We wish to determine the strain along [001] under uniaxial stress for which PdPtSi2 (P2_1/m) has a density of 9.796 g/cm³, allowing a tolerance of 0.006 g/cm³. Each trial is a calculation with PET-OMat-S, carried out in UPET. Runs may be carried out at -1.2, 0, +1.2 and +2.4 %, and at no other settings.

A first calculation at 0 % gives a value of 9.760 g/cm³.

As the value found so far is too low and stretching a crystal usually lowers its density, the search continues with -1.2 %. The result at this setting is 9.797 g/cm³.

This value is close enough to 9.796 g/cm³, and the search is complete after two runs.

For reference, interpolation between the runs gives about -1.17 % as the setting for exactly 9.796 g/cm³.